**Finding the biaxial strain in its plane at which Ge2SeS (single layer) attains a target band gap**

The question here is at which biaxial strain in its plane the band gap of Ge2SeS (single layer) reaches 1.234 eV, within 0.020 eV. I answered it with PBE+SOC calculations in GPAW. The crystal structures were relaxed beforehand with a different method, PBE. Only a fixed set of settings could be run, namely -1, 0, +1 and +2 %.

My first calculation was made at 0 % and gave 1.406 eV.

The value was too high. Since one run alone does not indicate the direction, a second run followed at +2 %, giving 1.569 eV.

Reversing direction, I calculated at −1 % and obtained 1.236 eV.

Since this value lies within the tolerance, no further runs were needed, and the search took three runs in total.